### Which of the crystals that contain vanadium has the wanted formation energy

Here, 12 crystals that contain vanadium are candidates, and the task is to find one whose formation energy is -2.37 eV/atom, within 0.09 eV/atom. Formation energy is calculated for each in turn with PBEsol in Quantum ESPRESSO. Earlier calculations give the mean nearest-neighbour distance for each candidate, as listed below.

| candidate | mean nearest-neighbour distance (Å) |
|---|---|
| LiVO2 (R-3m) | 2.0065 |
| Hf2Nb2VN5 (I4/mmm) | 2.1174 |
| VNiPt (Imm2) | 2.5733 |
| VAlRe2 (F-43m) | 2.6280 |
| VSnH (P-6m2) | 2.1666 |
| Ta2V3C5 (P-6m2) | 2.1380 |
| V6FeNi (Pm-3) | 2.3499 |
| Hf2Ti2VN5 (I4/mmm) | 2.0729 |
| NbV3O8 (Pmmm) | 1.9344 |
| NbV5Ni2 (P-4m2) | 2.3921 |
| V2InTlO6 (R3) | 1.7706 |
| Hf3VC2N2 (P3m1) | 2.2346 |

Guiding the choice here is a trend from earlier results for crystals that contain vanadium, in which a larger mean nearest-neighbour distance mostly comes with a higher formation energy.

First, VSnH is calculated, giving -0.06 eV/atom. Too high. Next comes NbV3O8, whose mean nearest-neighbour distance is smaller at 1.9344 Å, and it gives -2.49 eV/atom. From a linear estimate through the last two results, the target lies near a mean nearest-neighbour distance of 1.9459 Å. The closest remaining candidate is LiVO2, at 2.0065 Å, giving -2.33 eV/atom. With the target of -2.37 eV/atom met within the tolerance, this crystal is the one that was looked for.